The task is to find the pressure for which the minimum direct gap of CaS (rock salt) equals 2.987 eV, allowing 0.006 eV. Runs are done with PBE+D3(BJ) in CP2K. The available settings are 0, 1, 2 and 4 GPa. No runs are possible between or beyond them.

Run 1, at 2 GPa, gives 3.047 eV. The value is too high, but a single run gives no direction. Tried 0 GPa next and got 3.104 eV. Drawing a straight line through the last two points puts the target near 4.1 GPa. The closest setting on offer is 4 GPa. Result: 2.990 eV. Inside the tolerance, so search finished. Total: three runs.